## Screening of crystals that contain platinum for a target value of longitudinal speed of sound

A crystal with a longitudinal speed of sound of 5.02 km/s, within a tolerance of 0.06 km/s, is sought among 9 crystals that contain platinum. Calculations are performed one crystal at a time, with PET-OMat-S in UPET.

Known values of the mean atomic mass for all candidates are given in the following table.

| candidate | structure | mean atomic mass (u) |
|---|---|---|
| Co4Cu5Pt3 | Pmm2 | 95 |
| Pt2NCl | P-4m2 | 110 |
| Pt4Bi3Sb5 | R3 | 168 |
| Fe3Co2Pt | P4/mmm | 80 |
| MnFe2Ni5Pt4 | Pmmm | 103 |
| Zr2NiPt | Amm2 | 109 |
| Cs2PtCl6 | Fm-3m | 75 |
| Co3NiPdPt | Pmm2 | 89 |
| V8Pt | I4/mmm | 67 |

Earlier results for crystals that contain platinum show that those with a higher mean atomic mass mostly have a lower longitudinal speed of sound. This is used to guide the choice of candidates. The search begins with Co4Cu5Pt3, giving 4.51 km/s. As the last result is too low, Fe3Co2Pt, with a lower mean atomic mass (80 u), was calculated next and gave 5.17 km/s. Joining the last two results by a straight line, the target corresponds to a mean atomic mass of approximately 83 u. The calculation for Co3NiPdPt, the nearest remaining candidate at 89 u, gave 4.79 km/s. The range from 80 u to 89 u is indicated for the mean atomic mass of the wanted crystal by the results so far and by the rule used to guide the search. No untried candidate is found in that range, so the search is closed without a result. The closest value obtained was that of Fe3Co2Pt, 5.17 km/s.